Here, 14 films with (10-10) faces are candidates, and the task is to find one whose ionisation energy is 6.434 eV, within 0.090 eV. Ionisation energy is calculated for each in turn with PBEsol in VASP 6.6.1.

For the candidates, earlier calculations provide the band gap listed here.

| candidate | crystal structure | film | band gap (eV) |
|---|---|---|---|
| MgZnO2(10-10) | R-3m | 3.5 Å | 1.46 |
| AlInO3(10-10) | P6_3/mmc | 5.6 Å | 1.54 |
| NaSrAs(10-10) | P-62m | 6.7 Å | 0.31 |
| Ti2InN3(10-10) | P-3m1 | 5.3 Å | 0.87 |
| ScAl2GaO6(10-10) | P-3m1 | 10.9 Å | 2.40 |
| AgCl(10-10) | wurtzite | 10.9 Å | 1.50 |
| SiGe2Sn(10-10) | P6_3mc | 10.7 Å, H-capped | 0.38 |
| Sc2Al3InN6(10-10) | P31m | 4.9 Å | 1.62 |
| CrPtTe4(10-10) | P-3m1 | 3.4 Å | 0.50 |
| HgTe(10-10) | wurtzite | 15.9 Å | 0.18 |
| BN(10-10) | wurtzite | 11.0 Å | 3.76 |
| Al5GaN6(10-10) | P31m | 4.7 Å | 1.95 |
| Al2Ga2In2Sb3As3(10-10) | – | 7 Å, Sb at the surface | 0.15 |
| Zn2TeSe(10-10) | – | 7 Å, Se at the surface | 1.84 |

Among films with (10-10) faces, a larger band gap has mostly gone with a higher ionisation energy in earlier results. The search uses this as a guide.

1. The first candidate is ScAl2GaO6(10-10), with an ionisation energy of 6.096 eV.
2. BN(10-10) follows, as its band gap of 3.76 eV is larger and the last result was too low. The result is 6.474 eV.

With the target of 6.434 eV met within the tolerance, this crystal is the one that was looked for.